## Search among crystals of four elements for a target band gap

The task is to find which of 12 crystals of four elements has a band gap of 3.37 eV, within 0.20 eV. The band gap is calculated for one candidate at a time, with PBE0+D3(BJ)-ATM in the unnamed code. Atomic positions and cells were relaxed beforehand with r2SCAN. For every candidate, the mean atomic mass is already known. It is given in the table below.

```
candidate           mean atomic mass (u)
AlGa2SbAs2 (P3m1)                  73.01
Mg2Zn2CdTe5 (Imm2)                 92.98
Ba2NbInO6 (P4/mmm)                 57.84
Zr2NbVO8 (I-4)                     37.86
Hf2NbVO8 (I-4)                     52.40
Mg4SiSnO8 (F-43m)                  26.57
Sc2TaVO8 (I-4)                     37.48
LaYAl2O6 (R32)                     37.78
Mg4TiSiO8 (F-43m)                  21.51
Ba2TaInO6 (P4/mmm)                 66.64
Mg4SiGeO8 (F-43m)                  23.28
Mg4HfSiO8 (F-43m)                  30.84
```

The choice of candidates is guided by earlier results. For crystals of four elements, those with a higher mean atomic mass mostly have a smaller band gap. The first run is for Sc2TaVO8. It gives 4.78 eV. This is above the target. The next crystal is Hf2NbVO8, whose mean atomic mass of 52.40 u is higher. It gives 3.42 eV. The result matches the target of 3.37 eV within the tolerance. The search ends with this crystal.